# Search over pressure for the density of InBSb2 (P3m1)

The aim was a density of 7.0 g/cm³ for InBSb2 (P3m1), with a tolerance of 0.1 g/cm³, reached by varying the pressure. All runs were done in the unnamed plane-wave code at the PBEsol level. Runs were available for 0, 1.5, 3 and 6 GPa, and only for these.

The run at 0 GPa came first and yielded 6.1 g/cm³. The value so far was too low. Because pressure raises the density, the next run used 3 GPa, which gave 6.4 g/cm³. The last step went the right way but not far enough, so 6 GPa, further on, was run next. It gave 7.0 g/cm³. Since this met the target within the tolerance, the search was complete after three runs.

The table below lists each run described above, in chronological order.

```
pressure (GPa),density (g/cm³)
0,6.1
3,6.4
6,7.0
```